# The band gap of crystals of four elements compared with a target value

Among 13 crystals of four elements, a crystal with a band gap of 0.849 eV, within 0.200 eV, is sought. Calculations with HSE06+D3(BJ) in VASP 6.6.1 are carried out for one candidate after another. The geometries were taken from an earlier relaxation with PBE.

The candidates are listed below together with their known mean atomic mass.

```
candidate    structure  mean atomic mass (u)
Mg2CdAsCl3      P4/mmm                  48.9
MgZnSi2N4           Pc                  25.2
SiGeN2O             Cm                  28.9
ZnCdSi2O6           R3                  33.0
GaInBiAs           R3m                 117.1
Al3Ga3BiAs5       P3m1                  72.8
HgSiPN            P3m1                  68.4
Zn8TeSe2S5          Pm                  60.6
Ga6As3P2N         P31m                  59.9
B4Sb2AsP            Pm                  49.1
Rb2AgBiCl6      P4/mmm                  70.0
GaIn5As2N4          Cm                  70.8
Al3InSb2As2       Cmm2                  73.6
```

Earlier results for crystals of four elements show that those with a higher mean atomic mass mostly have a smaller band gap. This was used to guide the choice of candidates. GaInBiAs is calculated first. A band gap of 0.000 eV is obtained. A crystal with a lower mean atomic mass is required, as the last value is too low. Al3Ga3BiAs5, whose mean atomic mass is 72.8 u, yields 0.000 eV. With the result too low, Ga6As3P2N is taken next, as its mean atomic mass of 59.9 u is lower. It gives 0.432 eV. The straight line through the two latest results indicates a mean atomic mass of about 47.4 u. Among those left, Mg2CdAsCl3, at 48.9 u, is nearest. It yields 0.890 eV. The target of 0.849 eV is met by Mg2CdAsCl3, with 0.890 eV.